**Electron affinity among films with (0001) faces that contain oxygen**

We look for an electron affinity of 5.7 eV, within 0.1 eV, among 10 films with (0001) faces that contain oxygen. Each candidate gets its own PBE calculation in Quantum ESPRESSO.

The table lists the band gap of each candidate from earlier calculations.

| candidate | crystal structure | film | band gap (eV) |
|---|---|---|---|
| La2O3(0001) | P-3m1 | 6.2 Å | 3.83 |
| AlGaO3(0001) | R-3 | 4.5 Å | 2.72 |
| Al2O3(0001) | R-3c | 13.1 Å | 4.73 |
| MgCdSn2O6(0001) | – | 10 Å, Cd at the surface | 2.10 |
| Mg2TiSnO6(0001) | – | 9 Å, Sn at the surface | 2.06 |
| SnO2(0001) | P3_121 | 10.6 Å | 1.75 |
| TiZnO3(0001) | R-3 | 9.4 Å | 3.20 |
| Si2SO3(0001) | – | 7 Å, S at the surface | 2.81 |
| Al2GaBiO6(0001) | – | 9 Å, Bi at the surface | 3.33 |
| MgSiO3(0001) | R-3 | 18.3 Å | 4.02 |

Earlier work on films with (0001) faces that contain oxygen links band gap to electron affinity. A larger band gap mostly comes with a smaller electron affinity. The choice of candidates follows this.

We start with AlGaO3(0001), which gives 3.1 eV. The value falls short. A smaller band gap should help, so Mg2TiSnO6(0001) (2.06 eV) is next. It gives 3.6 eV. Too low. Next comes SnO2(0001), whose band gap is smaller at 1.75 eV. Its result is 5.7 eV. Its result lies within the tolerance of the target value, 5.7 eV. This crystal is the one sought.